Selection from point defects in crystals that contain arsenic by change in volume per atom

The search covers 10 point defects in crystals that contain arsenic, with the aim of finding a change in volume per atom of 0.81 % (tolerance 0.07 %). Candidates were calculated one after another with GFN1-xTB in tblite.

Earlier calculations give the following values of the distance to the site's neighbours for the candidates.

```
candidate	crystal structure	defect	mean distance to neighbours (Å)
InAs	wurtzite	25% Si	2.443
Al2Ga4As5N	Pm	Ge-doped, cell of 24 atoms	2.440
In2AsP	P3m1	16.7% Si	2.676
Al3Ga4As7	Cm	Ge-doped, cell of 28 atoms	2.616
Ga3As2P	P3m1	Se-doped, cell of 24 atoms	2.590
Al2AsP	R3m	Se-doped, cell of 52 atoms	2.506
AlGa5As6	P3m1	Hg-doped, cell of 36 atoms	2.698
Al4GaAs5	Imm2	S-doped, cell of 30 atoms	2.447
In4As3P	R3m	S-doped, cell of 32 atoms	2.606
AlIn5AsP5	P3m1	Ga-doped, cell of 48 atoms	2.484
```

The choice of candidates relied on earlier results for point defects in crystals that contain arsenic, in which the change in volume per atom is mostly larger where the distance to the site's neighbours is larger. The first candidate is InAs with 25% Si, with a change in volume per atom of -6.92 %. Too low. Moving to a larger distance to the site's neighbours, the next candidate is Hg-doped AlGa5As6 (2.698 Å), which yields 0.81 %. With this result within the tolerance, the search is complete. It required two runs.